Finding the strain along [100] under uniaxial stress that gives Mg3ZnO4 (Cmmm) a set band gap

At which strain along [100] under uniaxial stress does the band gap of Mg3ZnO4 (Cmmm) reach 3.119 eV, within 0.004 eV? PBE calculations in GPAW 26.7.0 answer this. Only 0, +0.5, +1 and +1.5 % are available as settings for the runs.

The run at +1 % comes first and returns 3.148 eV. The result is above the target, and the direction to move is not yet known. A run at 0 % gives 3.202 eV. The linear estimate from the last two runs is about +1.54 %, so the next run is at +1.5 %, the closest available setting: 3.120 eV. The result is close enough to 3.119 eV, and the search ends here.